**Exercise: choosing from crystals that contain gadolinium by volume per atom**

The exercise asked which of 12 crystals that contain gadolinium had a volume per atom of 21.46 Å³, within 0.60 Å³. The volume per atom was calculated with PBE in VASP 6.6.1, one candidate at a time. For every candidate, the mean atomic mass had been known beforehand. The table below gave it.

```
candidate    structure  mean atomic mass (u)
GdGaGe           P-6m2                 99.87
Gd8SeS3O8        P-3m1                 78.06
GdGa2Ni           Cmmm                 88.85
GdVO4         I4_1/amd                 45.36
LaGdSO2           P3m1                 72.04
GdAgHgPt         F-43m                165.20
LaGdSeO2          P3m1                 81.43
Gd2Al4Ga4Co     P4/mmm                 69.11
GdScF6           P-3m1                 39.52
GdBi         rock salt                183.12
GdYP2             R-3m                 77.03
GdInPb        P6_3/mmc                159.76
```

Among crystals that contain gadolinium, earlier results showed that the volume per atom was mostly larger where the mean atomic mass was higher. The search followed this trend.

Starting with GdScF6, we found a volume per atom of 14.15 Å³. The value lay below the target, so the search moved to a higher mean atomic mass. For GdGaGe, with 99.87 u, the calculation gave 21.37 Å³. This crystal met the target within the tolerance, and the search ended after two runs.